This entry seeks a crystal with a volume per atom of 22.6 Å³, within 0.6 Å³, among 14 crystals that contain arsenic. Each candidate is calculated in turn with r2SCAN, using VASP. The candidates and their known mean atomic masses are listed here.

| candidate | structure | mean atomic mass (u) |
|---|---|---|
| ZnBeSn2As4 | I-4 | 76 |
| CoIrAsP | Pmm2 | 89 |
| AlGa6As4N3 | R3m | 56 |
| KIn2AsC | P4mm | 71 |
| Ba2VAsN4 | P4mm | 57 |
| LiAsSe2 | C2/m | 60 |
| ZrCoAs | half-Heusler | 75 |
| Ga5Sb4As | Cm | 91 |
| Nb2Cd3As4 | P-43m | 91 |
| Sr2Pd4BiAs2P | P4mm | 99 |
| AgBi3As2Te2 | P-4m2 | 142 |
| Ga3Sb2As | P3m1 | 88 |
| In3SbAs2 | Cm | 103 |
| WMoAsP3 | Cm | 75 |

Earlier results for crystals that contain arsenic show that those with a higher mean atomic mass mostly have a larger volume per atom. This guides the choice of candidate.

For ZnBeSn2As4, the first candidate, the volume per atom comes out at 23.7 Å³. The result exceeds the target. The next candidate is therefore KIn2AsC, whose mean atomic mass is lower at 71 u, and it yields 26.3 Å³. With KIn2AsC, the search moves away from the target despite the rule of thumb, indicating that more than the mean atomic mass matters. With the result above the target, Ba2VAsN4 follows, having a mean atomic mass of 57 u, which is lower. Its result is 15.9 Å³. Drawing a straight line through the two latest results gives a mean atomic mass of roughly 66 u. LiAsSe2, with 60 u, is nearest among those remaining and returns 22.4 Å³. The result falls within the tolerance of the target, so this is the crystal being sought.